Biaxial strain in the (100) plane as a handle on the band gap of Cd4HgSe5 (I-4m2)

The question here is which biaxial strain in the (100) plane brings the band gap of Cd4HgSe5 (I-4m2) to 0.874 eV, with a tolerance of 0.010 eV. The runs were done with HSE06 in VASP 6.6.1. The crystal structures were relaxed beforehand with r2SCAN. Keep in mind that runs can be done only at 0, +1, +2 and +3 %.

Our first run is at 0 %. It yields 1.103 eV. Starting from an extreme setting gave a value that is too high. That leaves settings on one side only, and the next run, with +2 %, gives 0.965 eV. A straight line through the last two runs reaches the target at about +3.3 %. The nearest available setting is +3 %, which gives 0.878 eV. That is close enough to the target of 0.874 eV, and the search stops.